The task is to find, among 11 crystals that contain gallium, a crystal with an elastic constant C12 of 160.3 GPa, within 5.0 GPa. Each candidate is calculated in turn with PBE in Quantum ESPRESSO 7.5. The table below lists the formation energy for every candidate, taken from earlier calculations.

| candidate | structure | formation energy (eV/atom) |
|---|---|---|
| GaAl3N4 | P-43m | -1.1362 |
| GaIn2Sb3 | P3m1 | -0.1163 |
| GaInN2 | P3m1 | -0.1074 |
| ZnGa2O4 | spinel | -1.7510 |
| YGaN2 | P3m1 | -0.8167 |
| Y2GaInN4 | P-42m | -0.7237 |
| GaInCdSe4 | I-4 | -0.6006 |
| AlGa2As2P | I-4m2 | -0.4135 |
| Ga2MoO6 | P4_2/mnm | -1.7640 |
| Al3GaP4 | P-43m | -0.5826 |
| Al5GaN6 | P31m | -1.2484 |

Earlier results give us a hint for crystals that contain gallium. Those whose formation energy is higher mostly have an elastic constant C12 that is lower, so we pick candidates with that in mind.

First up is AlGa2As2P. Its elastic constant C12 is 22.4 GPa. Too low. We move to ZnGa2O4, whose formation energy is lower at -1.7510 eV/atom, and get 129.8 GPa. The value falls short, so we look for a lower formation energy. Ga2MoO6 has -1.7640 eV/atom and gives 158.1 GPa. That matches the target of 160.3 GPa, so this is the crystal we were looking for, found after three runs.